The search seeks, among 13 crystals that contain magnesium, one with a formation energy of -2.648 eV/atom to within 0.100 eV/atom, calculating each candidate in turn with PBE in Quantum ESPRESSO 7.5.

The mean nearest-neighbour distance of each candidate, known from earlier calculations, is listed below.

| candidate | mean nearest-neighbour distance (Å) |
|---|---|
| MgSiP2 (Pna2_1) | 2.327 |
| Mg2SiO4 (P-3m1) | 1.738 |
| Mg3PbF8 (Pm-3m) | 2.265 |
| MgO (zinc blende) | 1.998 |
| MgSiP2 (R-3m) | 2.499 |
| MgTiO3 (R3m) | 1.873 |
| MgZn2SnO4 (P-42m) | 2.058 |
| MgZnO2 (R-3m) | 2.136 |
| Mg3InB (Pm-3m) | 2.516 |
| MgZn2O3 (P6_3mc) | 1.996 |
| MgTi2CoO6 (R3) | 1.913 |
| SrMgZnN2 (P2/c) | 2.256 |
| Mg2CdO3 (I-4m2) | 2.037 |

For crystals that contain magnesium, earlier results indicate that the formation energy mostly rises with the mean nearest-neighbour distance: a larger mean nearest-neighbour distance usually means a higher formation energy. This informs the selection.

The first calculation, of Mg3InB, yields 0.166 eV/atom. To lower the result, MgTi2CoO6, with a smaller mean nearest-neighbour distance of 1.913 Å, is calculated next: -2.508 eV/atom. The last two results, joined by a straight line, point to a mean nearest-neighbour distance near 1.881 Å. Among those left, MgTiO3 at 1.873 Å is closest, and it gives -2.663 eV/atom. It is thus the crystal sought, found after three runs.